Search over biaxial strain in the (110) plane for a wanted mean nearest-neighbour distance in CoCu2SnSe4 (I-42m)

Search over biaxial strain in the (110) plane for CoCu2SnSe4 (I-42m), target mean nearest-neighbour distance 2.364 Å within 0.001 Å, using PBEsol in GPAW. Runs are possible only at -1.2, 0, +1.2 and +2.4 %.

Beginning at 0 %: 2.375 Å. The result so far is too high, and stretching a crystal usually moves its atoms apart. -1.2 % is therefore next and gives 2.364 Å. This lies within tolerance. No further runs are needed.